For SiGe (Amm2), the question is which biaxial strain in the (100) plane gives a maximum zone-centre phonon frequency without LO shift of 443.40 cm⁻¹, with a tolerance of 2.00 cm⁻¹. The runs use PBE in GPAW 26.7.0. Calculations are available only at -1.2, 0, +1.2 and +2.4 %.

The calculation at 0 %, the first in the series, gives 457.51 cm⁻¹. Too high so far. A second run at +1.2 % is needed to see which way to go, and it gives 442.10 cm⁻¹. The result is within the tolerance, and with that the search is complete after two runs. Between the runs, a value of exactly 443.40 cm⁻¹ would lie at roughly +1.10 %.